Finding the pressure that gives HfZn2SnO6 (R3) a target band gap

I want the pressure at which the band gap of HfZn2SnO6 (R3) reaches 2.520 eV, within 0.020 eV. I calculate it with PBEsol in CP2K. The available settings are 0, 4, 8 and 16 GPa, and nothing in between.

I start at 0 GPa. It gives 2.388 eV.

I started at one end of the available settings and the value was too low. Every remaining setting lies on one side. With 8 GPa the value is 2.619 eV.

A linear estimate gives about 4.6 GPa. I take 4 GPa, the nearest setting, and get 2.512 eV.

This is close enough to 2.520 eV. The search ends after three runs.